This search looked among 10 crystals that contain strontium for one with a minimum direct gap of 3.54 eV, within 0.07 eV, calculating one candidate after another with PBE+U in Quantum ESPRESSO 7.5. The structures used here came from an earlier relaxation with PBE.

For all candidates the mean atomic mass was known in advance:

\begin{tabular}{lr}
\hline
candidate & mean atomic mass (u) \\
\hline
BaSrZr2O6 (Pmm2) & 50 \\
Sr2HfTiO6 (I4/m) & 50 \\
SrTi2PbO6 (I-42m) & 49 \\
SrTi2PbO6 (Pmm2) & 49 \\
Sr2CaTi2O7 (I4mm) & 35 \\
Ba2SrHf3O9 (P-3m1) & 69 \\
Sr2TiSnO6 (I4/m) & 44 \\
Sr2CaHf2O7 (I4mm) & 57 \\
SrCu2O2 (I4\_1/amd) & 49 \\
BaSrTi2O6 (P4/mmm) & 42 \\
\hline
\end{tabular}

Among crystals that contain strontium, earlier results had shown that the minimum direct gap was mostly larger where the mean atomic mass was higher. The candidates were picked with this in mind.

1. SrTi2PbO6 (Pmm2) came first and gave a minimum direct gap of 3.39 eV.
2. Too low, so the search moved to a higher mean atomic mass, choosing BaSrZr2O6 at 50 u. It gave 3.53 eV.

This was the crystal that was sought, and the search stopped after two runs.